Finding the right pressure for a chosen lattice parameter c in BaAl2SnO6 (R32)

For BaAl2SnO6 (R32), the aim is a lattice parameter c of 13.3536 Å, within 0.0100 Å. The question is what pressure gets there, and PBE calculations in VASP answer it. The search is confined to 0, 1.5, 3, 4.5 and 6 GPa, as these are the only settings at which runs can be made.

A first calculation is made at 3 GPa. It returns 13.4663 Å. It is well established that pressure usually shortens the lattice parameters. Given that the current value is too high, 6 GPa is the natural next choice, and it yields 13.3571 Å. With that, the target of 13.3536 Å is met within the tolerance after two runs.